We searched 9 crystals that contain zinc for a crystal whose transverse speed of sound equals 2.42 km/s to within 0.05 km/s, calculating one candidate at a time with PET-OMat-S in UPET. The volume per atom of each candidate, known from earlier calculations, is listed below.

```
candidate,volume per atom (Å³)
Mg7ZnTe2Se6 (Amm2),28.23
Zn3Te2S (P3m1),26.36
ZnNi4Pb (P-6m2),13.49
Li2ZnGe (F-43m),14.61
ZnCd7Te8 (P3m1),35.50
ZnCo (NiAs type),12.25
YZn2InSi2N6 (P1),12.41
Zn4TeS3 (P3m1),22.39
MgZn4Te2Se3 (R3m),26.71
```

The choice was guided by earlier results for crystals that contain zinc, in which a larger volume per atom mostly went with a lower transverse speed of sound.

The first candidate was ZnNi4Pb, for which the transverse speed of sound came out as 1.63 km/s.

Since the value fell short of the target, the next candidate had a smaller volume per atom. This was ZnCo (12.25 Å³), which gave 2.40 km/s.

This crystal was therefore the one sought, and the search ended.